## Adjusting the strain along [1-100] under uniaxial stress to obtain a chosen mean nearest-neighbour distance for PtSeS (P3m1)

This study searches for the strain along [1-100] under uniaxial stress that brings the mean nearest-neighbour distance of PtSeS (P3m1) to 2.4405 Å, to within 0.0008 Å, using PBE+D3(BJ) calculations in VASP 6.6.1. Only the settings -2, -1, 0, +1 and +2 % were available for the runs.

Starting from 0 %, the first result is 2.4556 Å. At this point the result is too high. It is known that stretching a crystal usually moves its atoms apart. This points the search toward -1 %, where the value is 2.4478 Å. According to a straight line through the previous two runs, the target lies at about -1.9 %. At -2 %, the setting closest to this, the calculation gives 2.4405 Å. The value is close enough to the target, and the search ends after three runs.